Among 10 films with (001) faces, which one reaches a work function of 4.558 eV within 0.100 eV? The work function is calculated for a single candidate at a time, using PBE in SIESTA.

For each candidate, the mean nearest-neighbour distance is available from previous calculations and is listed below.

```
candidate       crystal structure                     film  mean nearest-neighbour distance (Å)
Ag2Pt4Mo3(001)                  –  12 Å, Ag at the surface                                2.725
RuSi(001)                   P2_13                    7.0 Å                                2.442
CoCu2(001)                 I4/mmm                   22.0 Å                                2.494
Fe5Ni7Cu2(001)                  –   9 Å, Cu at the surface                                2.449
TiS2(001)                   Fd-3m                    7.2 Å                                2.355
Zn2Au3(001)                     –   7 Å, Zn at the surface                                2.690
Ta2NbGe6(001)                C222                   20.4 Å                                2.647
BaSi(001)                    Cmcm                    8.3 Å                                2.904
IrO2(001)                  rutile                    7.9 Å                                1.938
Na(001)                     Pm-3n                    4.1 Å                                3.294
```

For films with (001) faces, earlier results suggest that the work function is mostly smaller where the mean nearest-neighbour distance is larger. We let this guide the search.

Our first choice is Ag2Pt4Mo3(001). Its work function is 4.293 eV.

The result is below the target, so we pick a crystal with a smaller mean nearest-neighbour distance. Ta2NbGe6(001), at 2.647 Å, gives 4.282 eV.

For Ta2NbGe6(001) the result moved the wrong way, against the rule of thumb, which shows that the mean nearest-neighbour distance does not settle everything. The search continues. To bring the result up, we choose CoCu2(001), whose mean nearest-neighbour distance is smaller at 2.494 Å. The calculation gives 4.472 eV.

So this is the crystal in question, and no further candidates need to be checked.